Among 8 crystals of four elements, we seek one whose volume per atom equals 21.785 Å³ within 0.400 Å³, evaluating the candidates one after another with MACE-MPA-0 in MACE 0.3.16.

The mean atomic mass is already known for every candidate and is listed in the table below.

```
candidate          mean atomic mass (u)
TaAsP4O10 (Pc)                    33.73
ZrGe2SnO6 (Fm-3m)                 45.12
AlGa2In3As6 (Cm)                  80.03
Ba2TiSiO6 (Fm-3m)                 44.66
BaCaAl2Ga6 (C222)                 64.97
CaZr2PbO6 (I-42m)                 52.57
AlGa2In2P5 (R3m)                  55.09
ZrTaV2Si4 (Pmmm)                  60.80
```

Previous results for crystals of four elements suggest that their volume per atom mostly rises with the mean atomic mass, being larger where the mean atomic mass is higher. This relation guided which candidates were tried.

The search starts with CaZr2PbO6, for which the volume per atom is 14.113 Å³.

To raise the result, we choose a crystal with a higher mean atomic mass, AlGa2In3As6 at 80.03 u, which gives 26.608 Å³.

The straight line through the last two points reaches the target at a mean atomic mass near 69.43 u, and BaCaAl2Ga6, whose mean atomic mass of 64.97 u is closest among those left, yields 21.889 Å³.

This crystal therefore meets the target of 21.785 Å³, which completes the search after three runs.